Question for this entry: which of the 14 films that contain germanium reaches a maximum atomic spin moment of 3.397 μB (within 0.050 μB)? Each candidate gets its own LDA calculation in CP2K. All geometries come from an earlier relaxation with PBEsol. Listing the density of states near the Fermi level of each candidate, taken from calculations done before:

```
candidate	crystal structure	film	DOS within 0.2 eV of the Fermi level (states/eV per atom)
Fe3Ge2(11-20)	P-6m2	3.9 Å	1.059
CaMn2Ge2(100)	I4/mmm	7.9 Å	0.685
MgMn2ZnGe2(100)	–	8 Å, Zn at the surface	0.660
MnGe(001)	P2_13	7.0 Å	0.731
FeGe(001)	P2_13	4.6 Å	0.858
MnCoGe(11-20)	P6_3/mmc	4.0 Å	0.877
MgMn2InGe2(100)	–	8 Å, In at the surface	0.590
MnAlGe(100)	P4/nmm	9.6 Å	0.550
Fe3Ge(111)	Cu3Au type	8.3 Å	0.716
MgMnGe(100)	P4/nmm	3.8 Å	0.708
Fe5Ge3Sn2(10-10)	–	7 Å, Sn at the surface	0.829
Fe5Si2Ge3(10-10)	–	7 Å, Si at the surface	0.726
MnFeGe2(100)	P2_1	4.6 Å	0.718
MgMn2GaGe2(100)	–	8 Å, Ga at the surface	0.539
```

From what I have seen before for films that contain germanium, the maximum atomic spin moment tends to fall as the density of states near the Fermi level rises. I pick candidates on that basis.

First run: Fe5Si2Ge3(10-10), with a maximum atomic spin moment of 2.423 μB. To bring the value up I chose MgMn2GaGe2(100), whose density of states near the Fermi level of 0.539 states/eV per atom is lower. Its result is 3.446 μB. Close enough to 3.397 μB. This is the one.